Which of 10 crystals that contain hafnium has a density of 8.06 g/cm³, within 0.20 g/cm³? We calculate the density one candidate at a time with PBE in Quantum ESPRESSO. We already have the mean atomic mass for all candidates, as listed below.

| candidate | structure | mean atomic mass (u) |
|---|---|---|
| HfTiCN | R3m | 63 |
| LiLaHf3PbO9 | P3m1 | 69 |
| HfMo2N3 | P6_3/mmc | 69 |
| HfPbO4 | P-4m2 | 75 |
| HfPtGe | half-Heusler | 149 |
| Hf3Si3N8 | R-3m | 52 |
| Hf3NbN4 | Pm-3m | 86 |
| Hf3TiO8 | I-42m | 59 |
| ScHf4N5 | I4/m | 83 |
| ZrHfTiN3 | Imm2 | 60 |

Among crystals that contain hafnium, a higher mean atomic mass has mostly gone with a higher density in earlier results. We use that to guide the choice.

The search begins with Hf3TiO8. Its density is 8.86 g/cm³. Being too high, this points towards a lower mean atomic mass. The candidate Hf3Si3N8, with a mean atomic mass of 52 u, gives 7.91 g/cm³. This is the crystal we were looking for, so the search stops here.